The aim is to find the strain along [001] under uniaxial stress at which Si4Ge3SnC2 (Cm) has a density of 4.581 g/cm³, to within 0.006 g/cm³. I use PBEsol in VASP 6.6.1. The settings I can compute are limited to -2, -1, 0, +1 and +2 %.

Starting at 0 %, I get 4.564 g/cm³. My current result is too low, and stretching a crystal usually lowers its density. I therefore chose -2 % and obtained 4.623 g/cm³.

A linear estimate from the two latest runs gives about -0.6 %. The closest setting I can use is -1 %. It gives 4.593 g/cm³. I stop here without a hit. The target, 4.581 g/cm³, falls between the results for the adjacent settings -1 % and 0 %, and neither result is close enough. I record -1 % as the closest, with 4.593 g/cm³, and a linear estimate of about -0.6 % for the point where 4.581 g/cm³ would be reached.